This entry records a search for the biaxial strain in the (111) plane that brings the volume per atom of Fe5Mo3 (Im-3m) to 13.779 Å³, with a tolerance of 0.030 Å³. Each run uses EAM in LAMMPS. Calculations are available only at 0, +1.2, +2.4 and +3.6 %.

A first run at +1.2 % yields 13.326 Å³.

At this stage the result is too low. It is known that stretching a crystal usually gives it more volume, so the search moved to +3.6 %, which gave 13.764 Å³. This lies within the tolerance, so the search ends here.